At which share of Bi replaced by As does the mean nearest-neighbour distance of Bi3Sb3Te5Se4 (single layer) reach 2.777 Å, within 0.007 Å? LDA calculations in the unnamed plane-wave code are used to find out. Runs are available only at 0, 33.3, 66.7 and 100 %.

The first run, at 0 %, gives 2.920 Å. The first result, obtained at the outermost setting, exceeds the target. All remaining settings therefore lie in one direction, and the next run, with 66.7 %, gives 2.812 Å. A linear estimate from the last two runs puts the target near 88 %. The closest setting available is 100 %, and it yields 2.777 Å. The value falls inside the tolerance, and the search ends here.

The runs described above are summarized below in chronological order.

```
share replaced (%)  mean nearest-neighbour distance (Å)
0                                                 2.920
66.7                                              2.812
100                                               2.777
```